# Tuning the density of FeTe2 (Pnnm) through the share of Te replaced by Se

To find the share of Te replaced by Se at which FeTe2 (Pnnm) has a density of 8.186 g/cm³, within 0.040 g/cm³, a series of LDA calculations was run in CP2K. Runs can be performed at 0, 25, 50, 75 and 100 %, and at no settings in between.

We start at 50 %, where the calculation yields 8.040 g/cm³.

To learn which way the value moves, a second run is made at 25 %, since the result so far is too low. This run gives 8.214 g/cm³.

This meets the target of 8.186 g/cm³ within the tolerance, so the search stops after two runs.

Interpolation between the calculated runs gives about 29.0 % as the setting for exactly 8.186 g/cm³.